Crystals of space group Cmmm with a given band gap

Which of 10 crystals of space group Cmmm has a band gap of 0.402 eV, within 0.090 eV? The band gap is calculated with PBEsol in FLEUR MaX-R8.1, one candidate at a time. Structures used here come from an earlier relaxation with r2SCAN.

Known values of mean atomic mass for all candidates:

| candidate | mean atomic mass (u) |
|---|---|
| NbMo | 94.4 |
| Si2GeSnO8 | 31.3 |
| ScInN2 | 46.9 |
| Ba2SrHfTi2O9 | 52.0 |
| ZnPt3O6 | 74.7 |
| In3Ni2Ag | 95.0 |
| Al4CoPtIr2 | 93.3 |
| Fe2Ni9Pt | 69.6 |
| YCoIr4 | 152.8 |
| SrZr2SnO6 | 48.5 |

In earlier results for crystals of space group Cmmm, those whose mean atomic mass is higher mostly have a smaller band gap. The selection follows this rule, restricted to crystals of space group Cmmm.

1. First candidate: In3Ni2Ag, giving 0.000 eV.
2. Below target, so a lower mean atomic mass is needed. ZnPt3O6, at 74.7 u, gives 0.340 eV.

This crystal is the one that was looked for. No further candidates are checked.